Which of the crystals of four elements meets a target band gap

Target: a band gap of 0.919 eV, within 0.100 eV. Candidates: 14 crystals of four elements. Method: PBEsol0 in VASP 6.6.1, one calculation per candidate. Before these calculations, the crystal structures were relaxed with PBEsol. For every candidate, the mean atomic mass is known in advance, as the table shows.

| candidate | structure | mean atomic mass (u) |
|---|---|---|
| ZrHf2TiO8 | P-42m | 52 |
| Al7As2P3N2 | Cm | 33 |
| Sb4SeS3I4 | Pm | 97 |
| Al2InAsP2 | P3m1 | 51 |
| Zn2Sn2SeS3 | P3m1 | 68 |
| AuAsP2O7 | C2 | 41 |
| Na2AlCoO4 | C2/m | 24 |
| In6Sb2As3P | P31m | 99 |
| Li2TaNbO6 | R-3 | 38 |
| InAgSeS | Cc | 83 |
| YScInN3 | P3m1 | 48 |
| GaInCu2O4 | P-3m1 | 47 |
| MgAgHBr2 | P2/m | 59 |
| BaTi2PbO6 | Pmm2 | 54 |

Among crystals of four elements, a higher mean atomic mass has mostly gone with a smaller band gap in earlier results. That is used here to pick candidates.

We start with YScInN3. Its band gap comes out at 2.890 eV. Above target. Next is Zn2Sn2SeS3, chosen for its higher mean atomic mass (68 u), and it gives 1.814 eV. Using a linear estimate, a mean atomic mass of about 85 u should hit the target. The best match left is InAgSeS, with 83 u, and its result is 1.705 eV. Too high, so the next pick has a higher mean atomic mass. That is Sb4SeS3I4, at 97 u, and it comes out at 2.393 eV. Contrary to the rule of thumb, Sb4SeS3I4 moved the result away from the target. Other factors besides mean atomic mass are at work, so the search continues. Since the result is above the target, we pick In6Sb2As3P with its higher mean atomic mass of 99 u. That gives 0.931 eV. That is a match, which ends the search after five runs.